## A survey of crystals with the spinel structure for a target maximum atomic spin moment

Which of 8 crystals with the spinel structure attains a maximum atomic spin moment of 2.83 μB, within a tolerance of 0.10 μB? Candidates are calculated in turn, at the PBEsol level in SIESTA 5.4.2. Earlier calculations give the volume per atom of each candidate, as listed in the table below.

| candidate | volume per atom (Å³) |
|---|---|
| Mn2ZnS4 | 16.266 |
| V2CoO4 | 10.082 |
| Cr2CoO4 | 10.160 |
| Cr2HgS4 | 18.881 |
| ZnNi2O4 | 9.717 |
| Mn2ZnTe4 | 26.422 |
| MgNi2O4 | 9.905 |
| Mn2ZnSe4 | 21.151 |

The choice is guided by earlier results for crystals with the spinel structure, in which the maximum atomic spin moment is mostly larger where the volume per atom is larger.

The calculation for ZnNi2O4, the first candidate, yields 0.77 μB.

As the result falls short of the target, the next candidate should have a larger volume per atom. Mn2ZnSe4, with 21.151 Å³, yields 3.77 μB.

A straight line through the last two results puts the target at a volume per atom of about 17.568 Å³. Of the remaining candidates, Mn2ZnS4 comes nearest (16.266 Å³), and it gives 2.03 μB.

On a linear estimate from the last two results, the target corresponds to a volume per atom of roughly 18.512 Å³. The closest remaining candidate is Cr2HgS4, at 18.881 Å³, which yields 2.85 μB.

This is the crystal that was looked for, and no further candidates need be examined.